For BiVO4 (I4_1/amd), I searched for the biaxial strain in the (001) plane that gives a minimum direct gap of 2.27 eV within 0.02 eV, using calculations with PBEsol in VASP 6.6.1. Runs were possible only at -2.4, -1.2, 0, +1.2 and +2.4 %, so I had to choose from these values.

At 0 %, where I began, the value came out as 2.50 eV. With the value too high and only one point so far, I needed a second run to see the trend. At +1.2 % I got 2.61 eV.

From a linear estimate based on the last two runs, the target should be at about -2.5 %. I ran the closest available setting, -2.4 %, and got 2.27 eV. That is close enough to the target of 2.27 eV, and the search ended after three runs.

Here are all the runs described above, in the order in which I carried them out.

| strain (%) | minimum direct gap (eV) |
|---|---|
| 0 | 2.50 |
| 1.2 | 2.61 |
| -2.4 | 2.27 |